# Which of the films with (100) faces that contain magnesium comes closest to the wanted surface energy

We want to find, among 10 films with (100) faces that contain magnesium, one whose surface energy is 0.54 J/m² to within 0.05 J/m². Each candidate is calculated in turn with MACE-MPA-0 in MACE 0.3.16.

Earlier calculations already give the mean nearest-neighbour distance of each candidate, as listed in the table below.

```
candidate	crystal structure	film	mean nearest-neighbour distance (Å)
CaMg(100)	Cmmm	7.8 Å	3.26
Mg2SiSnN4(100)	I-4	7.1 Å	1.86
MgNb2S4(100)	Pnnm	14.3 Å	2.47
MgZn4O5(100)	I-4	14.4 Å	1.97
Li2MgZrO4(100)	I-4m2	6.3 Å	2.06
MgHg2(100)	I4/mmm	3.9 Å	3.00
MgGeO3(100)	C2/m	11.6 Å	1.88
MgScSe2I(100)	I-4m2	4.3 Å	2.57
Mg3ZnO4(100)	I4/mmm	6.4 Å	2.12
Mg4Zn3O7(100)	C2/m	9.5 Å	2.05
```

Since earlier results for films with (100) faces that contain magnesium show that those with a larger mean nearest-neighbour distance mostly have a lower surface energy, we let the mean nearest-neighbour distance guide which candidate comes next.

1. Starting with Mg2SiSnN4(100), the surface energy is 2.70 J/m².
2. That is too high, so a crystal with a larger mean nearest-neighbour distance is next: CaMg(100), whose mean nearest-neighbour distance is 3.26 Å. It gives 0.57 J/m².

That matches the target of 0.54 J/m² closely enough, and this crystal is the one the search was after.